I am searching for the pressure that brings the lattice parameter a of ZrSi2O6 (C222) to 5.186 Å, within 0.005 Å. Each run is a PBEsol calculation in VASP 6.6.1. Runs are possible at 0, 2, 4 and 8 GPa and at no other setting.

I started at 2 GPa and got 5.157 Å. Result is too low. From physics, pressure usually shortens the lattice parameters. Next I ran 0 GPa, and it gave 5.188 Å. Close enough to 5.186 Å. Search done.